At which shear strain between [001] and [110] does the band gap of MgO (rock salt) come to 6.079 eV? The tolerance is 0.009 eV. Runs are done with B1WC in VASP 6.6.1. Relaxation of the structures preceded these runs and used r2SCAN. Calculations can be done for 0, +1.5, +3 and +4.5 % and for no other settings.

Run 1, at +3 %: 6.152 eV. Above target. With one point the trend is unknown, so 0 % is tried next. Result: 6.273 eV. The last two points on a straight line give about +4.8 % for the target. The run goes to +4.5 %, the nearest option, and gives 6.084 eV. This is within the tolerance. The search ends here.